### Screening crystals that contain lutetium for a target minimum direct gap

Among 12 crystals that contain lutetium, we look for one whose minimum direct gap lies within 0.10 eV of 4.13 eV. The calculations use VASP at the PBEsol level, one candidate at a time.

Earlier calculations give the following values of formation energy for the candidates.

```
candidate          structure  formation energy (eV/atom)
La2LuTaO7               Cmmm                       −3.35
LuYTa2O8                  P2                       −3.39
Rb2LuTlCl6            P4/mmm                       −1.78
LaLuAl2O6             P4/nbm                       −3.42
LuGaO3                  Pnma                       −2.80
Lu2YScO6                  R3                       −3.55
LuYO3       cubic perovskite                       −2.86
LaLuScAlO6                R3                       −3.34
LuSc2InN4               P2/m                       −1.46
LuScAl2O6              P-6m2                       −2.87
LuNbSi2O8              I-4m2                       −3.06
LuAlGa2S6                 R3                       −1.02
```

Earlier results for crystals that contain lutetium show that those with a higher formation energy mostly have a smaller minimum direct gap, and this guides the choice of the next candidate.

The search starts with LuSc2InN4. Its minimum direct gap comes out at 0.60 eV.

The last result is short of the target, so the search moves to Lu2YScO6, which has a lower formation energy (−3.55 eV/atom). It returns 4.13 eV.

As this falls within the tolerance, the search ends with this crystal after two runs.